We search 9 crystals that contain indium for one with a band gap of 0.7 eV, within 0.1 eV. Each candidate is calculated in turn with revTPSS in VASP. Before these calculations, all structures had been relaxed with r2SCAN.

Each candidate's mean atomic mass is available in advance, as listed below.

| candidate | structure | mean atomic mass (u) |
|---|---|---|
| AlInSbP | R3m | 73.63 |
| GaIn3As4 | R3m | 89.23 |
| Y7InO12 | Pm | 46.46 |
| In4Ag3 | I4/mmm | 111.84 |
| Al3Ga2InP6 | Pm | 43.42 |
| AlIn5SbAs5 | Pm | 91.45 |
| GaIn3P4 | R3m | 67.26 |
| GaIn3Sb4 | R3m | 112.65 |
| In2Ag2TeS3 | C2 | 83.64 |

Earlier results for crystals that contain indium show that those with a higher mean atomic mass mostly have a smaller band gap. This guides the choice of candidates.

Our first choice is Al3Ga2InP6, with a result of 1.4 eV.

Too high, so we pick a higher mean atomic mass. For GaIn3P4, with 67.26 u, we get 0.6 eV.

This crystal meets the target of 0.7 eV, so the search stops after two runs.